Aim: among 14 crystals that contain nickel, find one with a maximum zone-centre phonon frequency without LO shift of 369.3 cm⁻¹, within 10.0 cm⁻¹. Candidates are calculated one by one with PBE in Quantum ESPRESSO. The table gives the known mean atomic mass of each candidate.

```
candidate              mean atomic mass (u)
NiCu (P4/mmm)                         61.12
TiNi (CsCl type)                      53.28
GaNi (CsCl type)                      64.21
Al2NiRu (P4/mmm)                      53.43
Rb2NiTe2 (Immm)                       96.97
Ni2AgSn (F-43m)                       85.99
BeNi (CsCl type)                      33.85
TiNiGe (half-Heusler)                 59.73
HfNiSi (half-Heusler)                 88.42
MnNi (P4/mmm)                         56.82
FeNi2Si (Heusler)                     50.33
Na2NiF6 (Fm-3m)                       24.30
NiRuSiGe (P2_1)                       65.12
NiAg3 (Cmmm)                          95.58
```

For crystals that contain nickel, mean atomic mass and maximum zone-centre phonon frequency without LO shift have mostly moved in opposite directions in earlier results: a higher mean atomic mass, a lower maximum zone-centre phonon frequency without LO shift. Candidates are picked accordingly. First candidate: Na2NiF6, with a maximum zone-centre phonon frequency without LO shift of 636.5 cm⁻¹. Since the value is above the target, NiRuSiGe follows, with its higher mean atomic mass of 65.12 u. It gives 362.4 cm⁻¹. This crystal meets the target within tolerance, found after two runs. End of search.